The distance to the site's neighbours of Sn5Se7 (C2/m) depends on the share of Sn replaced by Bi. Runs with PBEsol in the unnamed code are used to find where it comes to 2.8371 Å, within 0.0020 Å. Runs can only be done at 0, 6.67, 10 and 20 %. Nothing in between is available.

At 6.67 %, the first calculation yields 2.8300 Å. With the value too low and no trend from one run, the next calculation at 20 % gives 2.8563 Å. A straight line through the last two runs reaches the target at about 10.3 %. The nearest available setting is 10 %, which gives 2.8366 Å. This meets the tolerance, which ends the search after three runs.